**Using the pressure to reach a target volume per atom for BaTiSO2 (P4/mmm)**

The task: find the pressure at which BaTiSO2 (P4/mmm) has a volume per atom of 15.807 Å³, give or take 0.040 Å³. Calculations with PBEsol+U, run in SIESTA, will answer it. In this tutorial, the only settings we can run are 0, 2.5, 5 and 7.5 GPa.

Starting at 0 GPa, the result is 16.140 Å³. So far the value is too high. Since pressure lowers the volume per atom, the next setting should lie on the side this points to, so we try 2.5 GPa. It gives 15.821 Å³. We are now within the tolerance, which ends the search after two runs.